We're looking among 9 crystals with the rock-salt structure that contain phosphorus for one with a formation energy of 0.531 eV/atom, to within 0.060 eV/atom. We work through them one by one, using PET-OMAD-S in UPET. Earlier calculations give us the volume per atom for each candidate, listed here:

```
candidate  volume per atom (Å³)
BP                        9.810
YP                       21.984
ScP                      18.048
GaP                      16.473
AlP                      15.881
MoP                      14.704
InP                      20.363
NbP                      15.923
SnP                      20.918
```

Earlier results for crystals with the rock-salt structure that contain phosphorus show that those with a larger volume per atom mostly have a lower formation energy. We can use that to guide the choice.

Our first calculation is for GaP, and it gives −0.062 eV/atom. This is too low. A crystal with a smaller volume per atom is next. This is MoP, with a volume per atom of 14.704 Å³. It gives −0.053 eV/atom. Since the result is below the target, we pick BP with its smaller volume per atom of 9.810 Å³. That gives 0.493 eV/atom. That matches the target of 0.531 eV/atom within the tolerance, so this crystal is the one we wanted.